At which pressure does the shear modulus of HfO2 (P4_2/nmc) come to 80 GPa, within 1 GPa? This was answered with PBEsol calculations in Quantum ESPRESSO. Runs were possible only at 0, 2.5, 5 and 7.5 GPa.

A first calculation at 2.5 GPa returned 88 GPa. One run above the target left the direction open, so the next was made at 0 GPa. It gave 80 GPa. This was close enough to 80 GPa to end the search. In total it took two runs.